## A target maximum gap near the Fermi level among gallium-doped crystals

Which of 13 gallium-doped crystals has a maximum gap near the Fermi level of 1.6 eV, within 0.1 eV? The maximum gap near the Fermi level is calculated with PBEsol in the unnamed plane-wave code, one candidate at a time.

The table lists the distance to the site's neighbours for each candidate, taken from earlier calculations.

| candidate | crystal structure | defect | mean distance to neighbours (Å) |
|---|---|---|---|
| BeCd3Se2S2 | Cmm2 | Ga-doped, cell of 32 atoms | 2.4188 |
| In2CdO4 | spinel | Ga-doped, cell of 56 atoms | 2.0345 |
| YScSi2O7 | C2 | Ga-doped, cell of 33 atoms | 1.8240 |
| ZnGeAs2 | I-42d | Ga-doped, cell of 40 atoms | 2.4376 |
| Zn4BeTe2Se3 | Imm2 | Ga-doped, cell of 30 atoms | 2.6297 |
| ZnMoO4 | P2/c | Ga-doped, cell of 24 atoms | 2.0138 |
| MgZn4O5 | I4/mmm | Ga-doped, cell of 50 atoms | 2.0358 |
| Cd2AsP3 | C2 | Ga-doped, cell of 24 atoms | 2.5423 |
| CdSnO3 | Pnma | Ga-doped, cell of 40 atoms | 2.0167 |
| MgZnO2 | C2/m | Ga-doped, cell of 24 atoms | 2.0827 |
| MgZn2CdS4 | P3m1 | Ga-doped, cell of 32 atoms | 2.3999 |
| InAg2BSe4 | I-4 | Ga-doped, cell of 32 atoms | 2.4475 |
| Zr2HfGeO8 | Pm | Ga-doped, cell of 24 atoms | 1.9337 |

The choice rests on earlier results for gallium-doped crystals, in which a larger distance to the site's neighbours mostly comes with a smaller maximum gap near the Fermi level. First up is Ga-doped ZnGeAs2, with a result of 0.2 eV. That is too low, so a crystal with a smaller distance to the site's neighbours comes next: Ga-doped MgZnO2, with 2.0827 Å. It gives 1.6 eV. Its result matches the target of 1.6 eV within the tolerance, and the search stops after two runs.